The task is to find, among 10 crystals that contain tin, one with a formation energy of −1.00 eV/atom ± 0.02 eV/atom. Candidates are calculated one after another with PBE+D3(BJ) in GPAW. The table gives the known mean atomic mass of all candidates.

| candidate | mean atomic mass (u) |
|---|---|
| HfSn2S6 (R-3) | 67.6 |
| PtSnTe4 (C2/m) | 137.4 |
| SnCl4 (P2/c) | 52.1 |
| CdCu2SnO4 (P-3m1) | 52.8 |
| TaSnSe2S2 (Pm) | 87.0 |
| Ti2Sn2SeS7 (Cm) | 53.0 |
| NbSnSe2S2 (P2/m) | 72.3 |
| ZnCdSnO3 (P4mm) | 57.4 |
| W3SnSe2S6 (Pm) | 85.0 |
| TiNbSnS6 (P3m1) | 50.2 |

The choice of candidates is guided by a trend seen in earlier results for crystals that contain tin: where the mean atomic mass is higher, the formation energy is mostly higher as well.

The first run is for Ti2Sn2SeS7 and gives −0.88 eV/atom.

Since the value is too high, the next crystal should have a lower mean atomic mass. The choice is TiNbSnS6, at 50.2 u, and it yields −1.01 eV/atom.

The result matches the target of −1.00 eV/atom within the tolerance, and this crystal is the one sought. The search ends after two runs.